One candidate at a time, the mean nearest-neighbour distance of 12 crystals of space group Cm is calculated with PBE in VASP until one comes to 2.434 Å within 0.030 Å.

Known values of mean atomic mass for all candidates are as follows.

\begin{tabular}{lr}
\hline
candidate & mean atomic mass (u) \\
\hline
Ge13Sn & 76 \\
Nb3AsP2 & 69 \\
SiGe2Sn3C6 & 50 \\
Al3BSb4 & 72 \\
Sc2AlGaN4 & 30 \\
Al8In2Sb2As3P5 & 53 \\
AlGa2In9As12 & 87 \\
Al8GaInAs10 & 57 \\
MgBeCd2Te4 & 96 \\
Mg2Zn2CdO5 & 37 \\
Sc2Nb2AgAu & 97 \\
Ta2AlCo8Ir & 88 \\
\hline
\end{tabular}

The choice is guided by earlier results for crystals of space group Cm: where the mean atomic mass is higher, the mean nearest-neighbour distance is mostly larger too.

The search starts with Al3BSb4, which gives 2.508 Å. That is too high. The next candidate has a lower mean atomic mass: Nb3AsP2 (69 u), which gives 2.550 Å. Against the rule of thumb, Nb3AsP2 lands further from the target. The mean atomic mass alone does not decide the outcome, and the search goes on. As the value is above the target, Al8GaInAs10 is chosen next for its lower mean atomic mass of 57 u. It yields 2.486 Å. The straight line through the two latest results meets the target at a mean atomic mass near 47 u. The next candidate, SiGe2Sn3C6 (50 u), returns 1.993 Å. A straight line through the last two results puts the target at a mean atomic mass of about 56 u. Of those left, Al8In2Sb2As3P5 comes nearest (53 u) and gives 2.454 Å. The search ends with this crystal, which meets the target after five runs.